## Searching crystals of two elements for a specified volume per atom

The task is to find which of 12 crystals of two elements has a volume per atom of 12.01 Å³, within 0.70 Å³. The volume per atom is calculated for one candidate at a time with TASK in GPAW. Known values of the mean atomic mass are available for all candidates and are given in the following table.

```
candidate,mean atomic mass (u)
GaAs (wurtzite),72.3
BaSi2 (CdI2 type),64.5
SiC (P6_3mc),20.0
MgB2 (P6/mmm),15.3
AlN (wurtzite),20.5
GaN (wurtzite),41.9
CdS (wurtzite),72.2
CuO (Cccm),39.8
WC (WC type),97.9
AuSn (NiAs type),157.8
TiO2 (P4_2/mnm),26.6
InAs (wurtzite),94.9
```

The selection relies on a trend seen in earlier results for crystals of two elements: a higher mean atomic mass mostly accompanies a larger volume per atom.

1. The first candidate is AlN, with a calculated volume per atom of 10.94 Å³.
2. Since the value falls short of the target, the search moves to a higher mean atomic mass and takes TiO2 (26.6 u). Its result is 11.12 Å³.
3. As the result lies below the target, CuO is chosen next for its higher mean atomic mass of 39.8 u. It yields 11.54 Å³.

This lies within the tolerance, which identifies this crystal as the one sought.